# Screening of crystals that contain copper for a wanted mean nearest-neighbour distance

A mean nearest-neighbour distance of 2.4033 Å, to within 0.0200 Å, is the aim of a search among 10 crystals that contain copper. Candidates are calculated one at a time with rev-vdW-DF2 in CP2K.

Each candidate is listed below with its mean atomic mass, known in advance.

\begin{tabular}{lrr}
\hline
candidate & structure & mean atomic mass (u) \\
\hline
LiIn2CuF8 & C2/m & 37.68 \\
ZrCu & Cmcm & 77.39 \\
NaCu3Ru2S6 & C2/m & 50.68 \\
Cs2AlCuCl6 & Fm-3m & 56.90 \\
AlGaCu2S4 & I-4 & 44.00 \\
AlCu2Ag & F-43m & 65.49 \\
BaCuP & P6\_3/mmc & 77.28 \\
LuAl8Cu4 & I4/mmm & 49.62 \\
KCuTe & P6\_3/mmc & 76.75 \\
SrCuTeF & P4/nmm & 74.44 \\
\hline
\end{tabular}

Earlier results for crystals that contain copper show that a higher mean atomic mass mostly goes with a larger mean nearest-neighbour distance. This is used to guide the choice.

1. The first candidate is KCuTe, for which a mean nearest-neighbour distance of 2.9290 Å is obtained.
2. This is too high, so a crystal with a lower mean atomic mass is taken next: AlGaCu2S4, with 44.00 u. It gives 2.2920 Å.
3. With a straight line through the last two results, the target is placed at a mean atomic mass of about 49.72 u. Of the candidates left, LuAl8Cu4 is nearest, at 49.62 u, and the result is 2.6339 Å.

From the results so far and the rule that guided the search, the wanted crystal is expected to have a mean atomic mass between 44.00 u and 49.62 u. No untried candidate falls in this range, so the search is ended here. The closest result was obtained for AlGaCu2S4, with 2.2920 Å.